# Finding the biaxial strain in its plane at which TaSnSe4 (single layer) reaches a target work function

Here is how I found the biaxial strain in its plane at which TaSnSe4 (single layer) has a work function of 5.42 eV, to within 0.01 eV. All runs were done with PBE in VASP. Runs are possible only at -1, 0, +1 and +2 %, so that is the set of settings to choose from.

The first run, at 0 %, gave 5.30 eV. It was too low, and without a second point I had no idea which way to go, so I ran -1 % as well, giving 5.24 eV.

A straight line through the last two runs reaches the target at about +2.0 %, and the nearest setting available is +2 %, which gave 5.42 eV. Since this lies within the tolerance, the search was complete after three runs.